## A wanted elastic constant C44 among crystals with the cubic Laves structure

The search covers 12 crystals with the cubic Laves structure and looks for an elastic constant C44 of 80 GPa ± 4 GPa. Each candidate gets its own PBEsol calculation in the unnamed code. The mean nearest-neighbour distance of each candidate is known from earlier calculations and appears below.

\begin{tabular}{lr}
\hline
candidate & mean nearest-neighbour distance (Å) \\
\hline
HfW2 & 2.820 \\
ThNi2 & 2.697 \\
HfCo2 & 2.531 \\
LaMg2 & 3.246 \\
MnCo2 & 2.443 \\
LaPt2 & 2.897 \\
ZrV2 & 2.713 \\
NaNi2 & 2.569 \\
Co2Mo & 2.443 \\
HfNi2 & 2.555 \\
V2W & 2.588 \\
NaPt2 & 2.796 \\
\hline
\end{tabular}

Among crystals with the cubic Laves structure, earlier results show that a larger mean nearest-neighbour distance mostly goes with a lower elastic constant C44. This guides the choice.

We start with HfNi2. Its elastic constant C44 comes out as 102 GPa. That is too high, so the next candidate has a larger mean nearest-neighbour distance: ThNi2, at 2.697 Å. It gives 56 GPa. A straight line through the last two results puts the target at a mean nearest-neighbour distance of about 2.623 Å. Of the remaining candidates, V2W comes closest (2.588 Å) and gives 96 GPa. The search ends without a match. The results so far and the search rule place the wanted crystal at a mean nearest-neighbour distance between 2.588 Å and 2.697 Å, but no untried candidate falls in that range. The closest result is that of V2W, at 96 GPa.